Matching a wanted minimum direct gap within crystals of three elements

This search looks among 10 crystals of three elements for one whose minimum direct gap equals 0.7 eV, within 0.1 eV. Candidates are calculated one after the other with HSE06@PBE in GPAW. Before these calculations, the structures had been relaxed with a different method, PBE.

Each candidate's mean atomic mass is already known. The table below lists these values.

\begin{tabular}{lr}
\hline
candidate & mean atomic mass (u) \\
\hline
SiSn3O8 (R-3) & 42.68 \\
Mg3Zn5O8 (Amm2) & 32.99 \\
CaHF (half-Heusler) & 20.03 \\
LiBiSe2 (R-3m) & 93.47 \\
SiGe2Sn (I-42d) & 73.01 \\
NaAu3O2 (P-3m1) & 107.65 \\
CaLiAs (P-62m) & 40.65 \\
LiInO2 (R-3m) & 38.44 \\
Si3SnO8 (C2/m) & 27.58 \\
Mg3ZnO4 (Imm2) & 25.29 \\
\hline
\end{tabular}

Previous results for crystals of three elements point to a common trend, in which candidates with a higher mean atomic mass mostly have a smaller minimum direct gap. This trend is used to pick the next candidate. The search begins with Mg3Zn5O8, which gives 3.4 eV. The result is above the target. The search therefore moves to a crystal with a higher mean atomic mass, SiGe2Sn (73.01 u), which gives 0.7 eV. With this result inside the tolerance, the crystal is identified, and the workflow stops after two runs.